**MgAuSn (half-Heusler): solving for the pressure at a wanted lattice parameter a**

Question: at what pressure does the lattice parameter a of MgAuSn (half-Heusler) reach 6.513 Å, within 0.008 Å? I answered this with PBE calculations in VASP 6.6.1. There are no runs outside 0, 1.5, 3, 4.5 and 6 GPa, so intermediate settings cannot be checked.

At 3 GPa the result is 6.425 Å. Current result: too low. Pressure usually shortens the lattice parameters, so the correction points one way, and 0 GPa is the next run. It gives 6.510 Å. The target was 6.513 Å, and this result is within the tolerance, which ends the search.